## Search among crystals of two elements for a target refractive index

Aim: among 8 crystals of two elements, find one with a refractive index of 1.891 (tolerance 0.030). Each candidate is calculated in turn with PBEsol, using the unnamed plane-wave code.

Previously calculated minimum direct gap per candidate:

```
candidate,minimum direct gap (eV)
MgTe (zinc blende),2.3
CaF2 (fluorite),7.5
Ge3N4 (I-43d),1.9
ThO2 (I4_1/amd),3.0
BaS (rock salt),2.1
BaI2 (Pnma),3.1
CaF2 (rutile),6.8
SiO2 (Pbcn),5.6
```

In earlier results for crystals of two elements, a lower refractive index was mostly found together with a larger minimum direct gap. This steers the choice. For CaF2 (rutile), taken first, the calculated refractive index is 1.460. Since the last result is too low, tried BaI2 (a smaller minimum direct gap, 3.1 eV) and got 2.147. Going to a larger minimum direct gap because the value is too high: SiO2, minimum direct gap 5.6 eV, result 1.885. This crystal meets the target of 1.891. Search ended after three runs.